## Finding the biaxial strain in the (100) plane that gives TaMn3Zn4 (Cmmm) the wanted in-plane stress

The target is an in-plane stress of 0.6 GPa for TaMn3Zn4 (Cmmm), within 0.1 GPa, and the setting to be found is the biaxial strain in the (100) plane. All runs use PBEsol in GPAW. The available settings are limited to -1.5, -0.75, +0.75 and +1.5 %, and no runs are possible between or beyond them.

Starting at -0.75 %, the calculation gives -0.7 GPa. With the result too low, the choice of the next setting follows from the fact that more stretching needs more tensile stress. Running +1.5 % gives 0.9 GPa.

The straight line through the last two points crosses the target at about +1.08 %. Running at +0.75 %, the closest available setting, gives 0.6 GPa. This is within the tolerance, so the search ends here after three runs.

A complete record of the runs, kept in the order in which they were made, is given below.

```
strain (%)  in-plane stress (GPa)
-0.75                        -0.7
1.5                           0.9
0.75                          0.6
```